# The minimum direct gap of crystals that contain selenium and a search for a target value

We look for a minimum direct gap of 1.15 eV, within 0.06 eV, among 12 crystals that contain selenium. The minimum direct gap is calculated with AM05 in Elk 10.4.9, one candidate at a time. Before these calculations, the structures had been relaxed with PBEsol. Here is the mean atomic mass of each candidate. These values are already known.

```
candidate  structure  mean atomic mass (u)
MgZnSe2          R3m                  61.9
Pb3SeS2         Immm                 127.4
Cd2TeSe          R3m                 107.8
MgCd3SeS3        R3m                  67.1
ZnCd2Se3       I-4m2                  87.9
ScPbSe2I       I-4m2                 107.4
ZnSe        wurtzite                  72.2
ZnSe          P6_3mc                  72.2
Y2Se3          P-3m1                  82.9
Ca2TeSe        P-6m2                  71.7
Zn4TeSe2S       Pmm2                  72.4
ScSnSe2I       I-4m2                  89.7
```

Earlier results for crystals that contain selenium show that those with a higher mean atomic mass mostly have a smaller minimum direct gap. We use this to guide the choice.

First candidate: ZnCd2Se3. Its minimum direct gap is 0.72 eV.

That is too low. So next we pick a crystal with a lower mean atomic mass: ZnSe (wurtzite), at 72.2 u. It gives 1.37 eV.

From the last two results, a straight line points to a mean atomic mass of roughly 77.5 u. We take Zn4TeSe2S, with 72.4 u, as the closest. It gives 1.14 eV.

This is the crystal we were looking for.